### Adjusting the shear strain between [010] and [100] to reach a target minimum direct gap in Al6GaAs6P (Imm2)

At which shear strain between [010] and [100] does the minimum direct gap of Al6GaAs6P (Imm2) reach 1.410 eV, within 0.007 eV? To answer this I ran calculations with PBE in VASP. Please keep in mind that the runs are restricted to 0, +1.5, +3 and +4.5 %.

At 0 %, the first calculation gave 1.431 eV.

With the extreme setting of the first run giving too high a result, every remaining candidate lay on a single side of it. Of these, +3 % was tried next, and the calculation returned 1.363 eV.

A linear estimate based on the last two runs gives about +0.9 %, so I took the nearest available setting, +1.5 %. It gave 1.397 eV.

Neither 0 % nor +1.5 % gives a result within the tolerance, although these two settings are neighbours and their results lie on either side of 1.410 eV. Of the two, +1.5 % comes closest with 1.397 eV. Interpolating linearly between them would put 1.410 eV at about +0.9 %.